**Screening crystals that contain cadmium for a target band gap**

Which of 11 crystals that contain cadmium reaches a band gap of 2.23 eV, within 0.06 eV? To answer this, I computed the band gap of one candidate at a time with HISS in the unnamed plane-wave code. Before these calculations, I had relaxed all structures with r2SCAN. The mean atomic mass of each candidate is already known and is listed in the table below.

```
candidate     structure  mean atomic mass (u)
CdSe           wurtzite                  95.7
CdAg2GeSe4        I-42m                  89.6
GaCd2AgSe2S2       Fmm2                  78.1
ZnCdSe2            P3m1                  83.9
CdZnS2             P3m1                  60.5
CdCN2              R-3m                  38.1
CdSiP2            I-42d                  50.6
Cd4Te3Se          P-4m2                 113.9
Zn2CdHgSe4          R3m                  95.0
Cd3Te2Se           Imm2                 111.9
GaCd2AgSe4        I-42m                  89.8
```

Earlier results for crystals that contain cadmium show that those with a higher mean atomic mass mostly have a smaller band gap. I used this trend to guide the choice of candidates.

I began with Cd4Te3Se and found a band gap of 1.74 eV. With the result too low, I selected CdSe, which has a lower mean atomic mass of 95.7 u. It yielded 1.93 eV. Drawing a straight line through the two most recent points, I expect the target at a mean atomic mass of roughly 67.0 u. I therefore calculated CdZnS2, whose mean atomic mass of 60.5 u is the closest left, and obtained 2.83 eV. A linear estimate from the last two results places the target near a mean atomic mass of 84.0 u. The nearest remaining candidate is ZnCdSe2, with 83.9 u, which gave 2.07 eV. A straight line through the last two results puts the target at a mean atomic mass of about 79.0 u. Of the remaining candidates, GaCd2AgSe2S2 comes closest, at 78.1 u, and it gave 2.22 eV. At 2.22 eV, the 2.23 eV target is met by GaCd2AgSe2S2. In all, the search required five runs.